## Target ionisation energy: a search among sheets that contain bismuth

Target: an ionisation energy of 7.5 eV, within 0.1 eV, among 9 sheets that contain bismuth. Candidates are calculated sequentially with r2SCAN in GPAW 26.7.0. Structural relaxation was carried out separately, using PBEsol, before the properties were calculated. The candidates and their band gap, as found in earlier calculations, are as follows.

| candidate | band gap (eV) |
|---|---|
| NaBiCl4 | 3.2 |
| KBiCl4 | 3.1 |
| MgBi2Se4 | 1.1 |
| BiBrO | 2.9 |
| Bi2Se3 | 1.2 |
| LiBiCl4 | 3.3 |
| BiClO | 3.2 |
| BiSbTe3 | 1.1 |
| MnBi2S4 | 1.3 |

Among sheets that contain bismuth, a larger band gap has mostly gone with a higher ionisation energy in earlier results. The search uses this to decide which candidate to try.

1. The search starts with LiBiCl4. Its ionisation energy comes out at 7.7 eV.
2. Too high. The next choice is KBiCl4, whose band gap of 3.1 eV is smaller, and it yields 7.7 eV.
3. As the value exceeds the target, a crystal with a smaller band gap is chosen next. This is BiBrO, at 2.9 eV, and the result is 7.5 eV.

This crystal meets the target of 7.5 eV, which concludes the search after three runs.